Using PBE in SIESTA, we look for the biaxial strain in the (0001) plane that brings the mean nearest-neighbour distance of AlN (wurtzite) to 1.8831 Å, within 0.0020 Å. We can run calculations at -2, -1, 0, +1 and +2 % and at no other settings.

The search begins with a run at 0 %, giving 1.9065 Å. As stretching a crystal usually moves its atoms apart, and the result so far is too high, −2 % is tried next. It yields 1.8830 Å. The result lies within the tolerance, which ends the search after two runs.